This search looks for the strain along [001] under uniaxial stress at which the uniaxial stress of Si2C3 (I-4m2) equals -5.946 GPa within 1.000 GPa. Each run is an LDA calculation in CP2K 2026.2. Calculations can be run at -2.4, -1.2, +1.2 and +2.4 %, but not at values in between or beyond these.

The first run, at -2.4 %, gives -10.503 GPa. So far the result has been too low. More stretching needs more tensile stress, which is why I chose +1.2 % for the next run. The result was 5.456 GPa. Drawing a straight line through the last two points, I expect the target at about -1.4 %. The run at -1.2 %, the nearest setting, gives -5.332 GPa. The value is within the tolerance, which completes the search in three runs.

For reference, here are all the runs from this workflow in the order in which they were carried out.

```
strain (%)  uniaxial stress (GPa)
-2.4                      -10.503
1.2                         5.456
-1.2                       -5.332
```